At what biaxial strain in the (100) plane does AlCuSe2 (I-42d) reach a minimum direct gap of 1.456 eV, within 0.008 eV? To find out, I run calculations with r2SCAN in the unnamed code. For reference, the settings that can be run are -2, -1, 0, +1 and +2 %. Values in between cannot be computed directly.

First run: at 0 %, the value is 1.500 eV.

The result lies above the target, and the direction is not yet known. A run at +2 % gives 1.419 eV.

A linear estimate from the last two points puts the target near +1.1 %. I run at +1 %, the closest setting, and get 1.459 eV.

This lies within the tolerance of the target, so the search ends here.

The table below lists all runs described above, in the order in which they were made.

```
strain (%)  minimum direct gap (eV)
0                             1.500
2                             1.419
1                             1.459
```